Among 17 mercury-doped crystals, I looked for one with a change in volume per atom of 0.660 % to within 0.100 %, running r2SCAN+D3(BJ) in the unnamed plane-wave code on one candidate after the other. Here is the distance to the site's neighbours of each candidate, taken from earlier calculations:

```
candidate    crystal structure                      defect  mean distance to neighbours (Å)
BP                    wurtzite  Hg-doped, cell of 72 atoms                           2.3086
ZnS                     P6_3mc  Hg-doped, cell of 48 atoms                           2.4970
AlGa3O6                     R3  Hg-doped, cell of 40 atoms                           2.2270
GaS                       R-3m  Hg-doped, cell of 28 atoms                           2.5603
GaInCuAgSe4                I-4  Hg-doped, cell of 32 atoms                           2.6500
ZnCdSi2As4                 I-4  Hg-doped, cell of 64 atoms                           2.6172
ScGaCu2O4                P-3m1  Hg-doped, cell of 32 atoms                           2.2728
CdAg5Sn2                  Pmm2  Hg-doped, cell of 32 atoms                           3.0366
MgInAg2F7                 Imma  Hg-doped, cell of 44 atoms                           2.3127
GaInP2                     R3m  Hg-doped, cell of 28 atoms                           2.4995
InAs               zinc blende  Hg-doped, cell of 32 atoms                           2.6231
CdTe                    P3_121  Hg-doped, cell of 24 atoms                           2.8681
Ag2BiO3                     Pc  Hg-doped, cell of 24 atoms                           2.0314
GaInO3                P6_3/mmc  Hg-doped, cell of 40 atoms                           2.2738
Ga2In2As3P                 R3m  Hg-doped, cell of 32 atoms                           2.5673
Al6SbAs5                  P3m1  Hg-doped, cell of 48 atoms                           2.6023
Ga3InCu4O8                P2/m  Hg-doped, cell of 32 atoms                           2.1514
```

Earlier results for mercury-doped crystals show that those with a larger distance to the site's neighbours mostly have a smaller change in volume per atom. That guides the choice of the next candidate.

The first candidate is Hg-doped AlGa3O6, with a change in volume per atom of 2.651 %.

Too high. The next candidate is Hg-doped Al6SbAs5, whose distance to the site's neighbours is larger at 2.6023 Å, and it gives 0.650 %.

With this result inside the tolerance, the search is complete after two runs.